The aim is to find the share of Mo replaced by Ta at which WMo (Ama2) has a lattice parameter c of 7.08 Å, within 0.01 Å. Each run is a PBEsol calculation in GPAW 26.7.0. Runs can only be done at 0, 25, 50, 75 and 100 %.

Starting at 50 %, the calculation gives 7.17 Å. This is above the target, and one run cannot tell which way to move. A second run at 75 % gives 7.22 Å. By a linear estimate from the last two runs, the target lies at about 5 %. The next run uses the nearest setting, 0 %, and gives 7.08 Å. This is within the tolerance. The search is complete.